Screening crystals that contain iodine for a target refractive index

This entry searches 12 crystals that contain iodine for one with a refractive index of 2.33, within 0.02. Each candidate is calculated in turn with PBEsol in VASP.

Earlier calculations already give the band gap for every candidate, as listed here.

| candidate | structure | band gap (eV) |
|---|---|---|
| Cs2AgBiIBr5 | I4mm | 0.95 |
| LiI | CsCl type | 2.16 |
| MgAlSe2I | P2/m | 1.04 |
| Ca2PI | P3m1 | 1.92 |
| CaI2 | Pnnm | 3.33 |
| Cs4I3Cl | Im-3m | 3.93 |
| CaIF | P4/nmm | 4.05 |
| Cs3RbI4 | Im-3m | 3.50 |
| BaI2 | Pnma | 3.16 |
| KTlI2 | P-3m1 | 2.79 |
| NaIO2F2 | Cmcm | 4.17 |
| Cs4I3Br | Im-3m | 3.85 |

For crystals that contain iodine, earlier results point to a simple pattern: the band gap and the refractive index tend to move in opposite directions. A larger band gap mostly means a lower refractive index, and the choice follows from that.

1. The first candidate is Cs4I3Br, and its refractive index comes out as 1.85.
2. That is below the target. Next comes Ca2PI, with a smaller band gap of 1.92 eV, and it gives 2.32.

That matches 2.33 within the tolerance, so this crystal is the one sought, found after two runs.